For YClO (P4/nmm), the goal is a band gap of 4.494 eV within 0.030 eV, and the biaxial strain in the (110) plane that gives it is sought through rVV10 calculations in Quantum ESPRESSO 7.5. Before these calculations, all structures were relaxed with PBE. The available settings were limited to 0, +1.5, +3 and +4.5 %.

Starting at 0 %, the calculation gives 5.053 eV.

A value above the target came from the very first run, which used an extreme setting. Only the settings on the opposite side are left, and +1.5 % is tried next, giving 4.929 eV.

The last step went the right way but not far enough, so the next run is at +4.5 %, further on. It gives 4.514 eV.

With this value inside the tolerance, the search stops after three runs.

All runs described above are listed below in the order in which they were made.

| strain (%) | band gap (eV) |
|---|---|
| 0 | 5.053 |
| 1.5 | 4.929 |
| 4.5 | 4.514 |